**Screening crystals of four elements by mean nearest-neighbour distance**

One at a time, candidates from 14 crystals of four elements are calculated with BLYP in SIESTA 5.4.2 until one shows a mean nearest-neighbour distance of 1.728 Å, within 0.020 Å. The mean atomic mass of each candidate is already known and is listed below.

```
candidate	mean atomic mass (u)
Ba2LaNbO6 (Fm-3m)	60
ZrHfTi2O8 (P2)	41
LiNb2AgO6 (R3)	40
ZrTiPb2O6 (P4/mmm)	65
BaCaTi2O6 (P4/mmm)	37
Ba2NbSnO6 (P4/mmm)	58
ScCu2IN2 (I-4m2)	54
BaCaZr2O6 (P4/mmm)	46
Ca2TaBiO6 (P4/mmm)	57
CsRbGeF6 (F-43m)	45
Si2GeSnO8 (P1)	31
Li2TaNbO6 (C2)	38
Zr4HfNbN6 (Cm)	60
SiGeN2O (Cc)	29
```

Earlier results for crystals of four elements show that those with a higher mean atomic mass mostly have a larger mean nearest-neighbour distance. This relation guides the choice among the candidates. For Li2TaNbO6, the first candidate, the calculated mean nearest-neighbour distance is 1.998 Å. Too high a result calls for a lower mean atomic mass. The choice falls on SiGeN2O, whose mean atomic mass is 29 u, and it gives 1.731 Å. This crystal meets the target, and the search ends after two runs.